Screening crystals that contain iridium for a target density of states near the Fermi level

Which of 10 crystals that contain iridium has a density of states near the Fermi level of 0.673 states/eV per atom, within 0.030 states/eV per atom? We calculate the density of states near the Fermi level one candidate at a time with PBE in SIESTA 5.4.2.

Each candidate's mean nearest-neighbour distance, taken from earlier calculations, is listed in the table.

```
candidate      structure  mean nearest-neighbour distance (Å)
Ni2AgIr3            P3m1                                2.586
PtIrSi2           Pmn2_1                                2.420
Ti2CuIr           P4/mmm                                2.666
AlPtIrAs          Pmn2_1                                2.548
Cu2AgIr             P3m1                                2.617
TiCoNiIr            Pmmm                                2.612
YIr2         cubic Laves                                2.833
IrMo                R-3m                                2.761
TaAlCoIr            P4mm                                2.573
Ni2Ir2SiGe3           Pm                                2.406
```

The choice is guided by earlier results for crystals that contain iridium: those with a larger mean nearest-neighbour distance mostly have a higher density of states near the Fermi level.

For PtIrSi2, the first candidate, the density of states near the Fermi level is 0.145 states/eV per atom. Too low. A larger mean nearest-neighbour distance is needed, so Cu2AgIr (mean nearest-neighbour distance 2.617 Å) is calculated, giving 0.671 states/eV per atom. The search stops here: this is the crystal sought.